For La2O3 (P-3m1), we looked for the strain along [11-20] under uniaxial stress at which the transverse strain was -0.644 %, give or take 0.100 %. We ran optB88-vdW in SIESTA 5.4.2 at one setting after another. We could only run calculations at -3, -1.5, +1.5 and +3 %, so we limited the search to these settings.

At +3 %, the first calculation gave -1.149 %.

We were too low at this stage. Since a crystal that is stretched in one direction usually shrinks across it, we moved to +1.5 %, on the side that should correct this. That run gave -0.592 %. This was within the tolerance, so the search stopped here.